Screening of films that contain lithium by work function

Of 15 films that contain lithium, the one whose work function equals 3.48 eV to within 0.08 eV is to be identified. Calculations are done singly, with LDA using VASP. Earlier calculations provide the mean nearest-neighbour distance for every candidate, as given in the following table.

```
candidate         crystal structure                     film  mean nearest-neighbour distance (Å)
Li3AlCoNiO6(010)                  –   8 Å, Ni at the surface                                1.884
Li3Zn5Ag2(001)                    –   7 Å, Ag at the surface                                2.566
Li5InTl(11-20)                  R3m                    4.6 Å                                2.716
Li3Ag2(11-20)                     –   8 Å, Ag at the surface                                2.546
Li2TaSbN4(010)                 C2/m                    7.7 Å                                2.030
Li3Zn5Cd2(001)                    –   7 Å, Cd at the surface                                2.593
LiAgPd(001)                       –   9 Å, Li at the surface                                2.566
LiZn(001)                         –   7 Å, Li at the surface                                2.551
Li3CrAlCoO6(010)                  –   8 Å, Cr at the surface                                1.884
Li3AlMo2O6(100)                C2/m                   13.5 Å                                1.932
Li3Mg2Zn5(001)                    –   7 Å, Mg at the surface                                2.573
Li3AlFeCoO6(010)                  –   8 Å, Fe at the surface                                1.885
Li3Y2(11-20)                      –    8 Å, Y at the surface                                3.014
Li2TaNbN4(010)                 C2/m                    4.6 Å                                2.012
LiLuMg6(111)                      –  10 Å, Li at the surface                                3.053
```

In earlier work on films that contain lithium, crystals with a larger mean nearest-neighbour distance have mostly shown a smaller work function. The next candidate is chosen with this in mind. For LiAgPd(001), the first candidate, the calculation gave 3.23 eV. Too low. Following the rule of thumb, Li3Ag2(11-20) was chosen next for its smaller mean nearest-neighbour distance of 2.546 Å, and it gave 4.33 eV. The result exceeds the target. The next candidate is therefore LiZn(001), whose mean nearest-neighbour distance is larger at 2.551 Å. Its result was 3.53 eV. The result matches the target of 3.48 eV, so this is the crystal that was looked for. The search took three runs.